This entry tracks the search for the strain along [11-20] under uniaxial stress that brings the uniaxial stress of Cd3HgS4 (P3m1) to −0.936 GPa, within 0.100 GPa, using PBEsol calculations in VASP. Keep in mind that results exist only at -2, -1, +1 and +2 %.

A first calculation at +1 % comes out at 0.483 GPa.

The value so far is too high. Since more stretching needs more tensile stress, the next setting to try is −2 %, which gives −0.977 GPa.

That result is within the tolerance, which ends the search.

Between the runs, an interpolated estimate for exactly −0.936 GPa is about −1.92 %.